Using optB86b-vdW in VASP, we look for the biaxial strain in the (0001) plane that brings the density of Al2PN (R3m) to 2.778 g/cm³, with a tolerance of 0.006 g/cm³. The available settings are limited to -1.5, -0.75, 0, +0.75 and +1.5 %.

At 0 %, the first calculation yields 2.712 g/cm³. Our current value is too low, and stretching a crystal usually lowers its density. The search therefore moves to -0.75 %, which gives 2.744 g/cm³.

A straight line through the last two runs reaches the target at about -1.55 %. The nearest setting available is -1.5 %, which gives 2.774 g/cm³. This is close enough to the target, and no further runs are needed.